# Finding the biaxial strain in the (0001) plane that gives NaRhO2 (R-3m) a target volume per atom

At which biaxial strain in the (0001) plane does the volume per atom of NaRhO2 (R-3m) come to 11.545 Å³, within 0.020 Å³? This is determined here with PBE calculations carried out in VASP 6.6.1. The calculations are possible at the settings 0, +1, +2 and +3 % and at no others.

Starting at 0 %, the calculation returns 11.154 Å³. So far the value is too low. Since stretching a crystal usually gives it more volume, the next setting should lie on the side that corrects this, and +1 % was chosen. It gave 11.283 Å³. By a linear estimate from the two most recent runs, the target lies at about +3.0 %. The calculation at the nearest available setting, +3 %, gives 11.548 Å³. The value now agrees with the target of 11.545 Å³ within the tolerance, and the search is complete after three runs.